Which biaxial strain in the (0001) plane brings the density of Sb (R-3m) to 6.85 g/cm³, within 0.01 g/cm³? PBEsol calculations in VASP give the answer. The only available settings are -1.5, -1, -0.5 and 0 %.

First run at -1 %: 6.83 g/cm³. Stretching a crystal usually lowers its density. With the current value too low, the next setting is -1.5 %, which yields 6.86 g/cm³. The target, 6.85 g/cm³, is reached within tolerance, so the search ends here after two runs.